### Sifting through crystals that contain titanium in pursuit of a given minimum direct gap

Among 13 crystals that contain titanium, is there one whose minimum direct gap comes to 3.5 eV, within 0.1 eV? The minimum direct gap of each candidate is worked out in turn, using RPBE in GPAW 26.7.0. Before any of these values were calculated, the structures were relaxed using PBE. What we do know beforehand is the mean atomic mass of every candidate, as follows.

| candidate | structure | mean atomic mass (u) |
|---|---|---|
| HfTiGe2O6 | Pmm2 | 46.76 |
| Mg2HfTiO6 | Pmm2 | 37.10 |
| TiSnPb2O6 | Amm2 | 67.70 |
| Ba2ZrTiO6 | Fm-3m | 50.97 |
| ZrTiPb2O6 | Amm2 | 64.95 |
| ZrTiGe2O8 | P-42m | 34.36 |
| Ti2SnPb3O9 | Pmm2 | 65.34 |
| HfTiO4 | P2/c | 48.39 |
| Ba2ZrTiO6 | Pmm2 | 50.97 |
| Mg2TiSiO6 | R3 | 22.06 |
| Ba3HfTi2O9 | Pmm2 | 55.35 |
| TiSi2SnO8 | P3 | 29.23 |
| ZrTiO4 | Pmc2_1 | 33.85 |

Looking at earlier results for crystals that contain titanium, a higher mean atomic mass generally comes with a smaller minimum direct gap. This trend, limited to crystals that contain titanium, shapes the search.

Beginning with ZrTiGe2O8, we obtain a minimum direct gap of 1.5 eV. That is too low, so the next candidate should have a lower mean atomic mass: Mg2TiSiO6, with 22.06 u. It gives 3.5 eV. This is the crystal being sought, so the search ends here.